The biaxial strain in the (001) plane is to be found at which Sc5GaN6 (C2/m) has a mean nearest-neighbour distance of 2.230 Å, within 0.002 Å. Calculations are done with HSE06 in VASP 6.6.1. No settings other than 0, +1, +2 and +3 % are available for runs.

At 0 %, the first result is 2.219 Å. So far the result is too low. It is known that stretching a crystal usually moves its atoms apart. The next setting was therefore +1 %, which gave 2.230 Å. This result lies within the tolerance, so no further runs are needed. Total: two runs.